### Looking for a target minimum direct gap among crystals that contain iodine

So we have 9 crystals that contain iodine to pick from. Target minimum direct gap: 3.99 eV, tolerance 0.10 eV. Calculations are PBE0@PBE in GPAW, one crystal at a time. The geometries here were relaxed with PBE first. These calculations used them as they were. What we know going in is the mean atomic mass of every candidate:

| candidate | structure | mean atomic mass (u) |
|---|---|---|
| Tl2SnPbI6 | P4/mmm | 150 |
| CsCdIF2 | Pmmm | 82 |
| CsSrI3 | P1 | 120 |
| RbPbI2Br | P4/mmm | 125 |
| Rb2TeI6 | Fm-3m | 118 |
| K5ICl4 | P4/mmm | 46 |
| NaIO4 | I4_1/a | 36 |
| BaI2 | Pnma | 130 |
| GePbI4 | C2/m | 131 |

Earlier results for crystals that contain iodine show a pattern. Those with a higher mean atomic mass mostly have a smaller minimum direct gap. We use that to pick the next candidate. We start with NaIO4. Its minimum direct gap comes out at 4.70 eV. Above target. Next is K5ICl4, whose mean atomic mass is higher, at 46 u. We get 5.54 eV. The rule of thumb didn't hold for K5ICl4. Its result is further from the target. The mean atomic mass alone doesn't decide it. We carry on. With the result too high, the search turns to a higher mean atomic mass. CsCdIF2, with 82 u, gives 4.01 eV. This crystal fits. The search ends here.